At which biaxial strain in the (001) plane does the band gap of ScAl2GaN4 (P-42m) come to 2.723 eV, within 0.007 eV? This is determined with PBE in GPAW. Calculations are available for -1.6, -0.8, 0, +0.8 and +1.6 % only.

The search is started at 0 %, which gives 2.807 eV. This is too high, and the direction of the required change is not known from one run, so a second run is made at -1.6 %. It gives 2.867 eV.

From the last two runs, a straight line suggests about +2.24 %. The closest setting available is +1.6 %, which yields 2.726 eV. The target of 2.723 eV is met within the tolerance, and the search is stopped.

For reference, the runs are collected below in chronological order.

| strain (%) | band gap (eV) |
|---|---|
| 0 | 2.807 |
| -1.6 | 2.867 |
| 1.6 | 2.726 |